This section describes a search among 9 crystals of four elements for one whose maximum zone-centre phonon frequency without LO shift equals 324.42 cm⁻¹, within 20.00 cm⁻¹. Each candidate is calculated individually with SevenNet-0 in SevenNet. The following table lists the candidates and their known mean atomic mass.

| candidate | structure | mean atomic mass (u) |
|---|---|---|
| BaZrTi2O7 | Imma | 40 |
| ScTaSn2O6 | Pmm2 | 56 |
| Al2Ga4Sb3P3 | P-4m2 | 66 |
| Ti6TaVC4 | Cm | 47 |
| AlIn2As2P | I-4m2 | 73 |
| NbInSn2O6 | Amm2 | 54 |
| TaInSn2O6 | Fm-3m | 63 |
| SrTi2PbO6 | I-42m | 49 |
| Ga4SbAsP2 | P-42m | 67 |

For crystals of four elements, previous results indicate that the maximum zone-centre phonon frequency without LO shift is mostly lower where the mean atomic mass is higher. The next candidate is chosen on this basis. The first candidate is TaInSn2O6, whose maximum zone-centre phonon frequency without LO shift comes out as 838.39 cm⁻¹. This is too high, so a crystal with a higher mean atomic mass is chosen next: AlIn2As2P, with a mean atomic mass of 73 u. It gives 332.21 cm⁻¹. This is the crystal that was sought, and the search concludes here.